## Screening crystals of space group Pmm2 that contain lead for a target longitudinal speed of sound

Among 10 crystals of space group Pmm2 that contain lead, one was sought whose longitudinal speed of sound came to 3.224 km/s, to within 0.070 km/s. The candidates were calculated one by one with PET-MAD-S 1.6, using UPET.

The table below lists the mean atomic mass of the candidates, which was known before the search began.

| candidate | mean atomic mass (u) |
|---|---|
| GeSn2Pb | 129.3 |
| GeSnPb2 | 151.4 |
| MgPbTeSe | 109.5 |
| Si5Ge2Pb5 | 110.1 |
| Si4Ge6SnPb | 72.8 |
| Si5Ge8Pb3 | 83.9 |
| Ge7Pb | 89.5 |
| Cu6SnPb | 88.4 |
| SrZr2PbS6 | 67.0 |
| Si3PbC4 | 42.4 |

Earlier results for crystals of space group Pmm2 that contain lead had shown that those with a higher mean atomic mass mostly had a lower longitudinal speed of sound, and this guided the choice.

1. The first crystal calculated was SrZr2PbS6. Its longitudinal speed of sound came out at 4.173 km/s.
2. The result exceeded the target, and a candidate with a higher mean atomic mass was chosen, Cu6SnPb at 88.4 u. This gave 3.775 km/s.
3. By a linear estimate through the last two results, the target lay at a mean atomic mass of about 118.0 u. Of those not yet calculated, Si5Ge2Pb5, at 110.1 u, came closest. It gave 3.581 km/s.
4. A straight line through the last two results put the target at a mean atomic mass of about 150.0 u. Of the candidates left, GeSnPb2 came nearest, at 151.4 u, and it gave 2.967 km/s.
5. A linear estimate from the last two results placed the target near a mean atomic mass of 134.1 u. The closest remaining candidate was GeSn2Pb, with 129.3 u, which gave 3.221 km/s.

This crystal was therefore the one sought, and the search ended after five runs.